Which of these 9 films with (11-20) faces has an electron affinity of 3.016 eV, within 0.070 eV? We calculate the electron affinity with HSE06@PBE in GPAW, one candidate at a time. The crystal structures were relaxed beforehand with a different method, r2SCAN.

From earlier calculations we already know the band gap of every candidate. These values are collected in the following table.

| candidate | crystal structure | film | band gap (eV) |
|---|---|---|---|
| AlIn2Sb3(11-20) | P3m1 | 6.8 Å | 0.71 |
| AlInSbP(11-20) | R3m | 10.8 Å | 1.39 |
| Ga2AsP(11-20) | R3m | 5.9 Å | 0.96 |
| ZnBeCdSe3(11-20) | P3m1 | 7.9 Å | 2.85 |
| MgCdTe2(11-20) | P3m1 | 4.6 Å | 3.31 |
| Zn2TeSe(11-20) | P3m1 | 6.3 Å | 2.94 |
| GaInO3(11-20) | R3c | 7.9 Å | 2.83 |
| AlGaInAs3(11-20) | P3m1 | 4.1 Å | 2.41 |
| RbYS2(11-20) | R-3m | 8.2 Å | 3.61 |

Earlier results for films with (11-20) faces suggest a trend: a larger band gap usually comes with a smaller electron affinity. The choice of candidates follows this trend. For Zn2TeSe(11-20), our first candidate, the calculation gives 3.236 eV. The result is above the target, so the next candidate should have a larger band gap. We take MgCdTe2(11-20), whose band gap is 3.31 eV, and get 2.974 eV. So this crystal fits the target within the tolerance, and we stop here.